Target: a mean nearest-neighbour distance of 2.2050 Å for HfSnPb2O6 (I4/m), within 0.0010 Å, set by biaxial strain in the (100) plane. Runs use SevenNet-l3i5 in SevenNet 0.13.0. Settings other than -1.6, -0.8, 0, +0.8 and +1.6 % are not available.

The first run, at +0.8 %, gives 2.2102 Å. The current value is too high. It is known that stretching a crystal usually moves its atoms apart, so the search moves to -0.8 % and obtains 2.1962 Å. By a straight line through the last two results, the target lies at about +0.21 %. Run at the nearest setting, 0 %: 2.2053 Å. The target 2.2050 Å is met within the tolerance, which ends the search after three runs.